Which biaxial strain in the (0001) plane brings the volume per atom of GaInSb2 (P3m1) to 31.493 Å³, within 0.070 Å³? The answer is sought with PET-OMat-S+D3(BJ) in UPET 0.3.1. Calculations are available only at the following settings: -1, 0, +1 and +2 %.

A first calculation at 0 % yields 31.959 Å³. So far the result is too high. It is known that stretching a crystal usually gives it more volume. The search therefore continues with -1 % and obtains 31.479 Å³. This lies within the tolerance of the target, so the search ends after two runs. Interpolating between the runs puts the exact value of 31.493 Å³ at about -0.97 %.